The candidates are 16 crystals that contain titanium. The goal is a formation energy of -0.4545 eV/atom, within 0.1000 eV/atom. Each candidate is calculated separately with r2SCAN in VASP. The following table lists the mean nearest-neighbour distance of each candidate. These values come from earlier calculations.

```
candidate      structure  mean nearest-neighbour distance (Å)
TiMoSi2Ge2          F222                               2.5391
Ti2Cu3            I4/mmm                               2.5893
TiTaC2              P2/m                               2.1768
TiV3O8              C222                               1.9137
HfTiN2             P-6m2                               2.1841
TiAlAgTe4            I-4                               2.6520
Ti4Co7Si3Ge3         R3m                               2.3790
La2HfTiO7           Imma                               2.0897
TiTaCo9W            P3m1                               2.5039
Zr2HfTiSi4Ge4         C2                               2.6474
TiCuPtW             P4mm                               2.6474
Ti3TaNbRu5            Pm                               2.6725
Ti4NiPt3Ge4          R3m                               2.5116
Hf2TiGeO8             Cm                               1.8953
TiSi2SnO8           Pmmm                               1.8516
Ba2TiPbO6           Amm2                               2.1357
```

Earlier results for crystals that contain titanium show that those with a larger mean nearest-neighbour distance mostly have a higher formation energy. This guides the choice of candidates. The first candidate is TiV3O8. Its formation energy comes out as -2.7892 eV/atom. The target is higher than this result. The next choice is Ti4NiPt3Ge4, whose mean nearest-neighbour distance is larger, at 2.5116 Å. It gives -0.9093 eV/atom. Fitting a straight line to the last two results gives a mean nearest-neighbour distance of about 2.6562 Å. Of the candidates left, TiAlAgTe4 is closest, with 2.6520 Å. It yields -0.4763 eV/atom. Its result matches the target of -0.4545 eV/atom within the tolerance. This crystal is the one sought.